The question here was which of the 12 crystals of three elements reaches a Debye temperature of 269 K to within 7 K. I used EAM in LAMMPS and calculated the candidates one after the other.

I started from earlier calculations of the volume per atom, which I collected for all candidates in this table:

| candidate | structure | volume per atom (Å³) |
|---|---|---|
| Fe3Co3Pt2 | Pmmm | 11.9 |
| Al4NiPt | I422 | 16.1 |
| Co3Ni4Cu | P2/m | 11.1 |
| Ni12PdPt2 | C2/m | 11.7 |
| TaW6Mo | R-3m | 16.1 |
| NiPt2W | P4/mmm | 14.5 |
| FeCo2Pd | C2/m | 12.1 |
| FeCo5Pt6 | Cmmm | 12.9 |
| CoNiCu2 | P3m1 | 11.5 |
| Fe2Co5Ni3 | P3m1 | 11.1 |
| CoNiPd2 | Pmm2 | 13.2 |
| CoCu2Ag | R3m | 13.3 |

Since earlier results for crystals of three elements show that a larger volume per atom mostly means a lower Debye temperature, I used the volume per atom to decide where to look next.

I began the search with FeCo2Pd and obtained 337 K.

This was too high, so I chose a crystal with a larger volume per atom next: CoCu2Ag, whose volume per atom is 13.3 Å³. It gave 268 K.

I took this crystal as the answer, having made two runs.